The task is to determine the pressure that brings the lattice parameter a of GeSnSb4Te8 (R-3m) to 4.3251 Å within 0.0060 Å. All runs use rev-vdW-DF2 in VASP. The set of permitted settings is 0, 1.5, 3 and 4.5 GPa. Runs outside this set are not possible.

At 1.5 GPa, the first result is 4.2848 Å. Pressure usually shortens the lattice parameters. With the value too low, this points to 0 GPa as the next setting. Result: 4.3256 Å.

The target of 4.3251 Å is met within tolerance, and the search stops here. Interpolation between the runs puts exactly 4.3251 Å at about 0.02 GPa.